The question here is at which strain along [100] under uniaxial stress the mean nearest-neighbour distance of SrRu2As2 (I4/mmm) reaches 2.5776 Å, to within 0.0010 Å. We answer it with PBEsol calculations in the unnamed plane-wave code. The calculations can only be run at the following settings: -3, -2, -1 and 0 %.

The first run, at 0 %, gives 2.5919 Å.

The result so far is too high. Since stretching a crystal usually moves its atoms apart, the next setting should lie on the side that corrects this, so we ran -2 %, which gave 2.5779 Å. That is close enough to the target of 2.5776 Å, and no further runs were needed. In total the search took two runs.